Finding the right biaxial strain in the (110) plane for a chosen strain normal to the plane in LiCdPO4 (I-4)

We want the biaxial strain in the (110) plane at which LiCdPO4 (I-4) has a strain normal to the plane of -1.5 %, to within 0.2 %, and we find it with PBE calculations in Quantum ESPRESSO. Runs are possible at -1.6, -0.8, +0.8 and +1.6 %, and at no other settings.

We start at -0.8 % and get 0.8 %. Physics gives a clear hint here, since a crystal that is stretched in a plane usually gets thinner across it. As the value so far is too high, the next step is +1.6 %, which yields -1.6 %. That is close enough, and the search ends. Interpolated between the runs, the precise point for -1.5 % lies near +1.500 %.